**Candidates from crystals that contain gallium for a given minimum direct gap**

Target: a minimum direct gap of 2.4 eV, within 0.1 eV, for one of 15 crystals that contain gallium. Calculations are done one at a time with AM05 in VASP. Structures used here were first relaxed at the PBEsol level. The mean atomic mass, already known, is listed for each candidate:

```
candidate       structure  mean atomic mass (u)
GaBr3                R-3c                    77
GaInO3                R-3                    47
Rb4VGaF12           P-3m1                    38
AlGa4As3P2          I-4m2                    59
AlGa2In3As6            C2                    80
AlGa2In3P6             C2                    58
ScAlGa4In2O12          P1                    39
ScAlGa4In2Se12         P1                    76
Ga3AlAs4             P3m1                    67
Ga2S3                R-3c                    47
AlGaIn2O6              R3                    42
GaF3                 R-3c                    32
Rb4NbGaF12          P-3m1                    41
Lu4AlGaIn4N10          Pm                    70
Y3ScGa2N6              Cm                    45
```

For crystals that contain gallium, earlier results link a higher mean atomic mass with a smaller minimum direct gap in most cases. Candidates are picked with this in mind. The first calculation, for Rb4NbGaF12, gives 3.3 eV. The result is above target. Next comes AlGa2In3P6, whose mean atomic mass is higher at 58 u, and it gives 1.3 eV. The result is below target. Next comes Y3ScGa2N6, whose mean atomic mass is lower at 45 u, and it gives 1.8 eV. To bring the value up, AlGaIn2O6 is chosen (mean atomic mass 42 u, lower). Result: 2.4 eV. Close enough to 2.4 eV, so this crystal is the answer. Stopped after four runs.